Dependence of the lattice parameter c of VGaO4 (Cmmm) on pressure

This section finds, by PBE calculations in VASP, the pressure at which the lattice parameter c of VGaO4 (Cmmm) comes within 0.002 Å of 2.875 Å. Calculations are available only at 0, 5, 10 and 15 GPa.

An initial calculation at 0 GPa gives 2.885 Å.

It is known that pressure usually shortens the lattice parameters. As the value so far is too high, the search continued with 10 GPa. The result was 2.862 Å.

The straight line through the previous two results meets the target at roughly 4.3 GPa, so the next run is at 5 GPa, the closest setting available. It gives 2.874 Å.

This is within the tolerance of the target, and the search ends.